**Finding the pressure that gives AlInAsP (Pmm2) a target lattice parameter a**

We want to find the pressure at which AlInAsP (Pmm2) has a lattice parameter a of 4.063 Å, to within 0.002 Å, using PBEsol in GPAW. The calculations can only be carried out at 0, 0.5, 1 and 2 GPa, so the answer has to come from among these settings.

At 0 GPa, the first calculation yields 4.068 Å.
Our current value is too high. Physics points the way here: pressure usually shortens the lattice parameters. Following that, we moved to 0.5 GPa and obtained 4.059 Å.
The target of 4.063 Å lies between the results for 0 GPa and 0.5 GPa, two neighbouring settings, and neither is close enough to count. The search therefore ends with 0.5 GPa as the closest setting, at 4.059 Å. Linear interpolation between the two results suggests the target would be reached at about 0.28 GPa.